Target lattice parameter a for Au4SnPbP4 (Amm2): a scan over pressure

The aim is to find the pressure at which the lattice parameter a of Au4SnPbP4 (Amm2) reaches 11.210 Å, within 0.005 Å. Calculations with PBE in the unnamed plane-wave code answer this. Only the settings 0, 1, 2 and 4 GPa were available for the runs.

The starting point is 0 GPa. It gives 11.316 Å. The value obtained so far is too high. Since pressure usually shortens the lattice parameters, the search moves to 1 GPa. This run gives 11.288 Å.

By a linear estimate, the target lies at roughly 3.8 GPa. The run is made at 4 GPa, the nearest available setting. It returns 11.210 Å. The tolerance is met, and the search stops after three runs.